## Adjusting biaxial strain in the (010) plane to reach a target density in Al4SbAsP2 (Pmm2)

Calculations at the r2SCAN level in VASP 6.6.1 are used here to find at which biaxial strain in the (010) plane the density of Al4SbAsP2 (Pmm2) equals 3.43 g/cm³, within 0.01 g/cm³. Runs are possible only at the following settings: -3, -2, -1 and 0 %.

The first run, at −1 %, gives 3.34 g/cm³. So far the result is too low. It is known that stretching a crystal usually lowers its density. Following this, the search moves to −3 % and obtains 3.43 g/cm³. The search is complete after two runs, since the value meets the tolerance.